# Which shear strain between [0001] and [1-100] gives Al2AsP (R3m) the wanted minimum direct gap

The task for Al2AsP (R3m) is to find the shear strain between [0001] and [1-100] that brings its minimum direct gap to 2.384 eV, within 0.010 eV, using r2SCAN calculations in GPAW 26.7.0. The geometries used here come from an earlier relaxation with PBEsol. Runs can be done at 0, +1.2, +2.4 and +3.6 % only.

First run at +1.2 %: 2.582 eV.

The value lies above the target. Since one run cannot tell which direction helps, a second is made at 0 %, with 2.623 eV.

The last step moved away from the target, so the search turns to +2.4 % on the opposite side, with 2.488 eV.

Fitting a straight line to the last pair of runs points to about +4.2 %. At +3.6 %, the nearest setting on offer, the result is 2.390 eV.

Close enough to 2.384 eV. Done after four runs.